The target was a minimum direct gap of 3.737 eV, within 0.100 eV. The candidates were 14 films that contain oxygen. I calculated one at a time, with r2SCAN in the unnamed code.

From earlier calculations, the candidates have the following mean nearest-neighbour distances.

```
candidate        crystal structure                    film  mean nearest-neighbour distance (Å)
PbSO3(010)                  P2_1/m                  10.6 Å                                1.717
LaInCu2O4(010)                C2/m                   9.1 Å                                1.913
HfSnO4(110)               I4_1/amd                   9.6 Å                                1.977
GeO2(001)                 P4_12_12                  10.8 Å                                1.718
MgTiO3(11-20)                  R3c                  10.1 Å                                1.876
LaTaSiGeO8(100)              I-4m2                  10.4 Å                                1.774
TaInO4(001)                   P2/c                  10.3 Å                                1.937
CaMoO4(101)                 I4_1/a                  14.2 Å                                1.870
NaBiO3(11-20)                  R-3                  11.2 Å                                2.117
Mg2ZnO3(11-20)               P-3m1                   7.5 Å                                2.032
KClO3(11-20)                   R3m                  17.1 Å                                1.757
CsRbO2(100)                   Imm2                   8.4 Å                                2.139
PbO2(100)                     Pbcn                   7.6 Å                                2.107
Y10S2O13(100)                    –  11 Å, S at the surface                                2.239
```

Earlier results for films that contain oxygen show that those with a larger mean nearest-neighbour distance mostly have a smaller minimum direct gap. I used that to pick the next candidate.

1. KClO3(11-20) came first, with a result of 5.653 eV.
2. The result was above the target. So I went to a larger mean nearest-neighbour distance and chose Mg2ZnO3(11-20) (2.032 Å). That gave 1.744 eV.
3. A straight line through the last two results puts the target at a mean nearest-neighbour distance of about 1.892 Å. Of those left, MgTiO3(11-20) comes nearest, at 1.876 Å. It gave 3.281 eV.
4. Drawing a straight line through the last two points gives a mean nearest-neighbour distance of roughly 1.830 Å. CaMoO4(101), at 1.870 Å, is the nearest one left. It gave 3.949 eV.

The search came up empty after four runs. For a target of 3.737 eV, the results and the search rule say the mean nearest-neighbour distance should lie between 1.870 Å and 1.876 Å. No untried candidate does. CaMoO4(101) was the closest, at 3.949 eV.